At what pressure does the minimum direct gap of CaZn2O3 (P3m1) come to 1.255 eV, within 0.005 eV? I answered this with LDA calculations in CP2K. Only a fixed set of settings was available for the calculations, namely 0, 3, 6 and 12 GPa, so the answer has to be one of these.

The first run, at 0 GPa, gives 1.204 eV. The first run used the setting at one end of the available range, and the value it gave was too low. This meant that only the settings on one side of it were left to try, so the next run used 3 GPa, which gave 1.233 eV. A linear estimate from the last two runs puts the target at roughly 5.3 GPa, so the next run was at 6 GPa, the closest setting available. It gives 1.258 eV. The result is within the tolerance of the target, so the search finished after three runs.